So here's the problem: of 9 crystals of space group Cmcm, which one has a minimum direct gap of 4.622 eV, to within 0.200 eV? We'll compute the minimum direct gap one candidate at a time, with HSE03 in VASP 6.6.1. The structures weren't relaxed again. They had been relaxed with PBEsol before. We start with the mean atomic mass, which is known for all of them.

| candidate | mean atomic mass (u) |
|---|---|
| CsCu2Cl3 | 61.1 |
| CsCuS2 | 65.1 |
| MgCdHF3 | 32.5 |
| MgHgHF3 | 47.1 |
| CsCu2I3 | 106.8 |
| CsCuSe2 | 88.6 |
| CsCuO2 | 57.1 |
| CsCu2F3 | 52.8 |
| MgZnHF3 | 24.6 |

For crystals of space group Cmcm, the mean atomic mass and the minimum direct gap have mostly moved in opposite directions in earlier results: a higher mean atomic mass, a smaller minimum direct gap. That tells us where to look next.

For the first run we take CsCuS2 and get 1.804 eV. The result is below the target, so we pick a crystal with a lower mean atomic mass, namely MgZnHF3 at 24.6 u, and get 6.983 eV. A straight line through the last two results puts the target at a mean atomic mass of about 43.1 u. Of the crystals left, MgHgHF3 comes nearest with 47.1 u, and it gives 4.572 eV. This result falls within the tolerance, which makes this crystal the one being looked for.